The shear modulus of crystals with the rock-salt structure: locating a crystal with a wanted value

Here it is shown how one of 8 crystals with the rock-salt structure can be found with a shear modulus within 5.00 GPa of 169.33 GPa. Each calculation is made with PET-OMAD-S in UPET and covers a single candidate. Before the search is started, the known values of mean nearest-neighbour distance for the candidates are listed, taken from earlier calculations.

<table>
<tr><th>candidate</th><th>mean nearest-neighbour distance (Å)</th></tr>
<tr><td>TiN</td><td>2.1014</td></tr>
<tr><td>YN</td><td>2.4275</td></tr>
<tr><td>YBi</td><td>3.1180</td></tr>
<tr><td>YP</td><td>2.8014</td></tr>
<tr><td>GaN</td><td>2.1112</td></tr>
<tr><td>YAs</td><td>2.8747</td></tr>
<tr><td>YSb</td><td>3.0574</td></tr>
<tr><td>PbTe</td><td>3.2202</td></tr>
</table>

Among crystals with the rock-salt structure, a larger mean nearest-neighbour distance has mostly been found together with a lower shear modulus in earlier results. The search is guided by this rule.

To begin with, the shear modulus of YP is calculated. It is 57.40 GPa. This result is too low, so a crystal with a smaller mean nearest-neighbour distance is chosen next: TiN, whose mean nearest-neighbour distance is 2.1014 Å. It gives 166.29 GPa. Since the result is close enough to the target, 169.33 GPa, this crystal is taken as the answer.